Target ionisation energy within films that contain sulfur

Candidates are calculated one after another until one has an ionisation energy of 5.738 eV, within 0.060 eV. The pool holds 11 films that contain sulfur. The method is PBEsol in VASP 6.6.1.

Each candidate has a mean nearest-neighbour distance from earlier calculations. These values are collected in the table.

```
candidate           crystal structure                   film  mean nearest-neighbour distance (Å)
Cd2Pb3Te2S3(11-20)                R3m                  4.2 Å                                2.659
BaS(110)                    rock salt                 20.2 Å                                3.107
MgPbS2(010)                      Pmmn                  8.5 Å                                2.644
Cd2SeS(110)                         –  9 Å, S at the surface                                2.516
Pb2TeS(010)                      C2/m                 11.0 Å                                2.895
Cd4TeSeS2(010)                     Cm                  8.6 Å                                2.535
Mg4TeSeS2(11-20)                 P3m1                  4.2 Å                                2.433
ZnCdSeS(11-20)                   P3m1                  8.1 Å                                2.363
CdHgS2(10-10)                  P6_3mc                 10.8 Å                                2.465
K2S3(100)                      Cmc2_1                 14.3 Å                                2.496
CuAgS(010)                       Cmcm                 13.4 Å                                2.265
```

For films that contain sulfur, the mean nearest-neighbour distance and the ionisation energy tend to move in opposite directions. A larger mean nearest-neighbour distance usually means a lower ionisation energy. The search uses this pattern.

The calculation for ZnCdSeS(11-20) comes first. Its ionisation energy is 5.987 eV.

This is above the target. The next candidate should have a larger mean nearest-neighbour distance. The choice is Mg4TeSeS2(11-20) (2.433 Å), which gives 6.219 eV.

The step to Mg4TeSeS2(11-20) went the wrong way. The rule of thumb does not always hold. The mean nearest-neighbour distance is one factor among others. Since the value is too high, Cd4TeSeS2(010) is chosen next for its larger mean nearest-neighbour distance of 2.535 Å. It yields 5.706 eV.

This is the crystal sought. The search stops after three runs.